We search 10 crystals that contain arsenic for one whose band gap equals 0.59 eV within 0.08 eV. Each candidate requires a calculation with r2SCAN, carried out in GPAW. All structures were first relaxed with PBE, and the calculations were then performed on them.

The following table gives the known mean atomic mass of every candidate.

```
candidate           mean atomic mass (u)
GaIn3As4 (P-43m)                    89.2
K2AgAs (Cmcm)                       65.2
AlGaAsN (I-4m2)                     46.4
Al2GaAsP2 (Cm)                      43.4
ScAsO4 (I-4)                        30.6
Al4AsP3 (Amm2)                      34.5
Cd2BiAsTe6 (P31m)                  127.4
GaInBiAs (Pmm2)                    117.1
K2NaAlAsP (Ima2)                    39.0
Al3Ga2As3P2 (Imm2)                  50.7
```

Among crystals that contain arsenic, a higher mean atomic mass has mostly been found together with a smaller band gap in earlier results. The search makes use of this. The search opens with Al4AsP3. Its band gap is 1.68 eV. Too high. We move to a higher mean atomic mass and take K2AgAs, whose mean atomic mass is 65.2 u. The result is 1.44 eV. Since the value lies above the target, GaIn3As4 follows, with its higher mean atomic mass of 89.2 u. It yields 0.00 eV. The rule guiding the search and the values computed so far both point to a mean atomic mass from 65.2 u to 89.2 u. Every candidate not yet tried lies outside this interval. The search therefore ends after three runs, with GaIn3As4 closest at 0.00 eV.